The aim here is to find the share of S replaced by Te at which NbAg3S4 (P-43m) attains a band gap of 1.02 eV, to within 0.04 eV. The answer comes from calculations with LDA, run in GPAW. Calculations are available only at the following settings: 0, 25, 50 and 75 %.

The search begins at 75 %, where the result is 0.85 eV. The search began at the very edge of the available settings, and that first result fell short. The next step was therefore 25 %, and it produced 1.37 eV. On a linear estimate from the last two runs, the target lies near 59 %. The nearest setting on offer is 50 %, with a result of 1.01 eV. The result falls within the tolerance, which concludes the search.